In this example, the question is at which biaxial strain in the (001) plane the strain normal to the plane of YAgTeS (Pmm2) reaches 1.08 %, within 0.20 %. To answer it, we run calculations with PET-OMat-S+D3(BJ) in UPET 0.3.1. Before you choose, check which settings are available. The calculations exist only for -2, -1, +1 and +2 %.

At +2 %, the first run comes out at −2.18 %. So far the value is too low. Since a crystal that is stretched in a plane usually gets thinner across it, the next setting should lie on the side this points to, so we try +1 %. It gives −1.13 %. Next, we draw a straight line through the last two points. It meets the target near −1.1 %, so we run at −1 %, the closest setting, and get 1.12 %. That is within the tolerance of the target, so the search is finished.